## Mean nearest-neighbour distance of GaIn2N3 (Pm) as a function of strain along [010] under uniaxial stress

Task: find the strain along [010] under uniaxial stress at which GaIn2N3 (Pm) has a mean nearest-neighbour distance of 2.0341 Å, give or take 0.0005 Å. Each run uses PBEsol in VASP 6.6.1. Only a fixed set of settings is allowed: -2.4, -1.2, 0, +1.2 and +2.4 %.

A first calculation at -2.4 % gives 2.0292 Å. The result so far is too low. Physics gives a guide here: stretching a crystal usually moves its atoms apart. Following it, we choose 0 % and obtain 2.0344 Å. That is close enough to 2.0341 Å. The search stops after two runs. If the runs are interpolated, exactly 2.0341 Å falls at about -0.14 %.